For Ge2Sn2TeSe3 (Pm), which share of Se replaced by S gives a density of 5.0 g/cm³? Within 0.1 g/cm³ is close enough. Calculations with rev-vdW-DF2 in Quantum ESPRESSO will tell. Calculations can be run at 0, 33.3, 66.7 and 100 %, and at no other setting.

Run one, at 0 %, returns 5.7 g/cm³.

Starting at an extreme setting gave a value that was too high. Only one direction is now open. The next run uses 33.3 % and returns 5.5 g/cm³.

We have not gone far enough. The next run is at 66.7 %, a step further on. It returns 5.2 g/cm³.

A straight line through the last two runs reaches the target at about 89 %. The nearest setting available is 100 %. It gives 5.0 g/cm³.

That lies within the tolerance. The search is complete after four runs.